The question is at which biaxial strain in the (0001) plane the mean nearest-neighbour distance of ScGaInN3 (P3m1) reaches 2.209 Å, within 0.002 Å. Calculations with PBEsol in Quantum ESPRESSO answer it. Only the settings 0, +0.75, +1.5 and +2.25 % are available for runs.

Run one is at +0.75 %. It gives 2.212 Å. The result up to now is too high. The relevant fact is that stretching a crystal usually moves its atoms apart. This points toward 0 %. At 0 % the value is 2.204 Å. Between 0 % and +0.75 % there is no further setting. Their results enclose the target of 2.209 Å. Each misses the tolerance. The best available result is 2.212 Å, from +0.75 %. Interpolating linearly gives about +0.47 % for the target.